We search for the strain along [100] under uniaxial stress that brings the volume per atom of Ta8Nb2C5 (C2/m) to 13.77 Å³, with a tolerance of 0.01 Å³. Each run uses PBEsol in the unnamed plane-wave code. Only the settings 0, +1.5, +3 and +4.5 % are available for runs.

We start at +3 % and obtain 13.86 Å³.
It is known that stretching a crystal usually gives it more volume. The value so far is too high, so the next run uses 0 %, with a result of 13.65 Å³.
A straight line through the last two runs reaches the target at about +1.7 %. The nearest available setting is +1.5 %, which gives 13.77 Å³.
The value is close enough to the target, so the search ends after three runs.